The pressure required for a chosen lattice parameter a in TaC (rock salt)

The problem is to find the pressure at which the lattice parameter a of TaC (rock salt) reaches 4.4284 Å, within 0.0020 Å. Calculations with PET-OMAD-S in UPET 0.3.1 are used to answer it. Calculations are available only at the following settings: 0, 2.5, 5, 7.5 and 10 GPa.

The first run, at 0 GPa, gives 4.4400 Å.

We know from physics that pressure usually shortens the lattice parameters. With the present value too high, the appropriate next setting is 2.5 GPa, and the calculation there gives 4.4281 Å. This value is close enough to 4.4284 Å, and the search is complete after two runs.